At which pressure does the volume per atom of SrPd2As2 (I4/mmm) reach 19.4 Å³, within 0.1 Å³? This is determined by calculations with PET-MAD-S 1.6 in UPET 0.3.1. The available settings are limited to 0, 2, 4 and 8 GPa.

The search begins at 0 GPa, which gives 19.9 Å³. The value so far is too high. Since pressure lowers the volume per atom, the next setting was taken on the side this indicates: 2 GPa, which gave 19.4 Å³. The value is within the tolerance, and the search was stopped here, after two runs.